A search for band gap among crystals of three elements

Here we search 10 crystals of three elements for a band gap of 1.87 eV, to within 0.10 eV. Each candidate is calculated in turn with PBE+D3(BJ), using ABINIT 10.8.3. For the record, r2SCAN was used to relax the crystal structures before these values were calculated. Already known for all candidates is the mean atomic mass, listed below.

\begin{tabular}{lr}
\hline
candidate & mean atomic mass (u) \\
\hline
Si3GeO8 (C2/m) & 23.7 \\
NaLuS2 (R-3m) & 65.5 \\
Si3SnO8 (C2/m) & 27.6 \\
In2SbP (P3m1) & 95.6 \\
ZnBe2F6 (C222) & 21.9 \\
K2SnCl6 (P2\_1/c) & 45.5 \\
Rb5AgTe3 (P-62m) & 102.0 \\
CsBrO3 (R3m) & 52.2 \\
LiBrO3 (R3m) & 27.0 \\
KBrO3 (R3m) & 33.4 \\
\hline
\end{tabular}

Previous results for crystals of three elements point to a simple pattern. Where the mean atomic mass is higher, the band gap is mostly smaller, and the search follows that.

We start with Si3GeO8. Its band gap comes out at 4.01 eV.

That is too high, so a crystal with a higher mean atomic mass is next: NaLuS2, whose mean atomic mass is 65.5 u. It gives 2.27 eV.

Above target. Next is In2SbP, chosen for its higher mean atomic mass (95.6 u), and it gives 0.00 eV.

Result: no crystal found. The expected mean atomic mass is somewhere between 65.5 u and 95.6 u, going by the data so far and the rule used to pick candidates. No untried candidate lies in that interval. For reference, the closest value came from NaLuS2: 2.27 eV.